I sought the shear strain between [1-100] and [0001] at which the mean nearest-neighbour distance of Si6GeC5 (P31m) comes to 1.9540 Å with a tolerance of 0.0004 Å, running MACE-MPA-0 calculations in MACE 0.3.16 at several settings. Calculations are available only at the following settings: 0, +1.5, +3 and +4.5 %.

A first calculation at 0 % yields 1.9598 Å. I began at one end of the range of settings, and the result there was too high. All remaining candidates lie on the opposite side, so the second run uses +1.5 %. It gives 1.9568 Å.

A straight line through the last two runs reaches the target at about +2.9 %. The nearest available setting is +3 %, and there I obtain 1.9540 Å. This meets the target of 1.9540 Å within the tolerance, which concludes the search.